The target is an in-plane stress of -8.1 GPa for Mn2Co2N (P4/mmm), with a tolerance of 0.7 GPa, and the setting to be varied is the biaxial strain in the (110) plane. The calculations are done with PBEsol in GPAW 26.7.0. Only the settings -2, -1, +1 and +2 % are available for the runs.

At +1 %, the first run gives a value of 3.1 GPa. So far the value is too high. Since more stretching needs more tensile stress, the next setting should lie on the side that corrects this, and -1 % was chosen. It gave -3.8 GPa. A straight line through the last two results reaches the target at about -2.2 %. The nearest available setting is -2 %, which gives -8.2 GPa. With this result the target of -8.1 GPa is met within the tolerance, and the search ends.